Problem: at which biaxial strain in the (0001) plane does the band gap of GaAlN2 (P3m1) reach 2.749 eV, within 0.006 eV? I answer this with LDA calculations in SIESTA 5.4.2. Before these calculations, I relaxed the crystal structures with PBE. The settings available to me are -2.4, -1.2, 0, +1.2 and +2.4 %, and nothing in between.

At 0 % I obtain 2.683 eV. The result falls short of the target. I do not yet know the direction, so I try +1.2 % next, giving 2.609 eV. From the last two points, a straight line gives roughly -1.1 %. The closest setting I can use is -1.2 %, and it gives 2.736 eV. The result improved but is not there yet, so I continue in the same direction to -2.4 %, finding 2.765 eV. The target of 2.749 eV lies between the results for -2.4 % and -1.2 %, which are neighbouring settings, but neither result is within the tolerance. The closest is -1.2 %, with 2.736 eV. A straight line between the two results reaches the target at about -1.7 %.

The following table gathers the runs in sequence, from the first to the last.

| strain (%) | band gap (eV) |
|---|---|
| 0 | 2.683 |
| 1.2 | 2.609 |
| -1.2 | 2.736 |
| -2.4 | 2.765 |